We seek, among 11 crystals that contain oxygen, a crystal with a reflectance at 589 nm of 17 %. A deviation of 1 % is accepted. Each candidate is calculated separately with PBEsol, using VASP.

For each candidate, the minimum direct gap has already been calculated. We collect these values here.

<table>
<tr><th>candidate</th><th>structure</th><th>minimum direct gap (eV)</th></tr>
<tr><td>LaGaO3</td><td>cubic perovskite</td><td>3.6</td></tr>
<tr><td>BaSrBi2O6</td><td>Cm</td><td>1.0</td></tr>
<tr><td>LaAl2BiO6</td><td>P-3m1</td><td>2.5</td></tr>
<tr><td>BaHfAs2O8</td><td>P-3m1</td><td>3.8</td></tr>
<tr><td>Li3TaO4</td><td>I-43m</td><td>4.4</td></tr>
<tr><td>SiSn6O8</td><td>F-43m</td><td>1.6</td></tr>
<tr><td>TaInSn2O6</td><td>Fm-3m</td><td>1.9</td></tr>
<tr><td>BaTa2Bi2O9</td><td>I4/mmm</td><td>2.4</td></tr>
<tr><td>ZrSnPb2O6</td><td>P4/mmm</td><td>2.4</td></tr>
<tr><td>LaScAl2O6</td><td>P-3m1</td><td>3.9</td></tr>
<tr><td>SiO2</td><td>P3_221</td><td>6.0</td></tr>
</table>

Earlier results suggest a rule that holds for crystals that contain oxygen. Where the minimum direct gap is larger, the reflectance at 589 nm is mostly lower. We follow this rule in choosing candidates. The first candidate is Li3TaO4. Its reflectance at 589 nm comes out as 13 %. The result lies below the target. We therefore turn to a crystal with a smaller minimum direct gap: LaGaO3, at 3.6 eV. Its value is 17 %. The search is complete after two runs. This is the crystal sought.